Goal: find, among 12 crystals that contain scandium, a crystal with a Young's modulus of 248 GPa, within 7 GPa. We run PBEsol in Quantum ESPRESSO 7.5 on one candidate at a time. Here is the volume per atom of each candidate, from earlier calculations:

| candidate | structure | volume per atom (Å³) |
|---|---|---|
| Sc3PbSe4 | Pm-3m | 21.930 |
| Sc3AuPt2 | P-3m1 | 17.773 |
| ScAlGa2O6 | R-3 | 10.253 |
| ScAl3N4 | Cm | 11.340 |
| Y2ScAlN4 | R-3m | 12.000 |
| Ba2ScNbO6 | Fm-3m | 13.781 |
| ScAlPd2 | Heusler | 15.637 |
| ScTiRu2 | P4/mmm | 14.898 |
| MgSc2O4 | R3m | 12.047 |
| YSc2InN4 | I4/mmm | 12.366 |
| Sc2AlN3 | P3m1 | 12.946 |
| ScZn2 | I4/mmm | 16.269 |

So to pick the next candidate, we lean on what earlier results show for crystals that contain scandium: those with a larger volume per atom mostly have a lower Young's modulus.

The first candidate is MgSc2O4, which gives 160 GPa. Since the result is below the target, we pick ScAl3N4 with its smaller volume per atom of 11.340 Å³. That gives 211 GPa. A linear estimate from the last two runs points to a volume per atom of around 10.827 Å³. So next is ScAlGa2O6, at 10.253 Å³, and the result is 254 GPa. That's within the tolerance of the target, so we have found our crystal.